The aim of this search is to find which of 12 single layers has an effective electron mass of 1.4 mₑ, within 0.1 mₑ. The effective electron mass is calculated with PBE in GPAW 26.7.0 for one candidate at a time. The following table collects the minimum direct gap of every candidate, taken from earlier calculations.

```
candidate  minimum direct gap (eV)
InBr                          2.42
AsI3                          2.32
InI                           2.14
Bi5SbTe9                      1.12
InCl                          2.79
ScSnSbTe4                     0.61
HgSnBr6                       1.89
CdF2                          3.83
InSbSe3                       1.24
HfO2                          5.03
BiI3                          2.69
GeSnI4                        2.35
```

For single layers, it is known from earlier results that the minimum direct gap and the effective electron mass mostly rise together: those with a larger minimum direct gap tend to have a larger effective electron mass. This served as a guide in choosing. The first calculation is made for ScSnSbTe4 and gives 0.2 mₑ. With the result too low, CdF2 is chosen next for its larger minimum direct gap of 3.83 eV. It gives 0.6 mₑ. As this is below the target, the next candidate is HfO2, whose minimum direct gap of 5.03 eV is larger. Its calculation yields 1.5 mₑ. This value meets the target within the tolerance, so this crystal is the one being looked for.